Finding a crystal with a given mean nearest-neighbour distance among crystals of space group P3m1

LDA calculations in the unnamed code, done one candidate at a time, are used to find which of 12 crystals of space group P3m1 has a mean nearest-neighbour distance within 0.030 Å of 2.309 Å.

For all candidates, the mean atomic mass is known in advance:

| candidate | mean atomic mass (u) |
|---|---|
| Al3AsP2 | 36.3 |
| Co3Ni4Si4 | 47.6 |
| Si2Ge3Sn | 65.5 |
| MgZnO2 | 30.4 |
| Ta2Te3Se | 137.3 |
| HfTiVN3 | 53.2 |
| Zn8Te2Se3S3 | 69.5 |
| Mg6TeSe3S2 | 47.9 |
| Fe3NiPtRu | 87.1 |
| TiSiC2 | 25.0 |
| Zn5CdS6 | 52.6 |
| GaInSb2 | 107.0 |

Earlier results for crystals of space group P3m1 show that those with a higher mean atomic mass mostly have a larger mean nearest-neighbour distance, and we use this to guide the choice.

1. Starting with MgZnO2, we obtain 1.946 Å.
2. The result lies below the target, so we pick Fe3NiPtRu, whose mean atomic mass of 87.1 u is higher. Its result is 2.380 Å.
3. From a straight line through the two most recent results, the target corresponds to a mean atomic mass of about 77.8 u. The closest remaining crystal is Zn8Te2Se3S3 (69.5 u), with a result of 2.371 Å.
4. Because the last result is too high, the next choice is Si2Ge3Sn, a crystal with a lower mean atomic mass (65.5 u). It gives 2.412 Å.
5. Contrary to the rule of thumb, Si2Ge3Sn takes us away from the target. More than the mean atomic mass is at play, so the search continues. Because the last result is too high, the next choice is Zn5CdS6, a crystal with a lower mean atomic mass (52.6 u). It gives 2.307 Å.

This matches the target of 2.309 Å within the tolerance, so this crystal is the one we were looking for, found after five runs.